For LiZnAs (half-Heusler), the maximum zone-centre vibration frequency should reach 332.8 cm⁻¹, within 4.0 cm⁻¹. The share of Zn replaced by Cd needed is found with PET-OMAD-S in UPET. Calculations are available only at 0, 25, 50, 75 and 100 %.

The first result, at 0 %, is 364.7 cm⁻¹.

At the first setting, which lies at one end of those available, the value is too high. It follows that the next candidate is 25 %. This run gives 364.3 cm⁻¹.

Right direction, not far enough: the next run, at 75 %, gives 321.0 cm⁻¹.

By a straight line through the last two points the target lies at about 61 %. The run at 50 %, nearest to it, gives 342.8 cm⁻¹.

The search ends without a match. Settings 50 % and 75 % are neighbours whose results enclose 332.8 cm⁻¹, yet both miss the tolerance. The best available is 50 % (342.8 cm⁻¹), and interpolating between the two gives about 61 %.

The table below lists all runs in the order in which they were made.

| share replaced (%) | max. vibration at Γ (cm⁻¹) |
|---|---|
| 0 | 364.7 |
| 25 | 364.3 |
| 75 | 321.0 |
| 50 | 342.8 |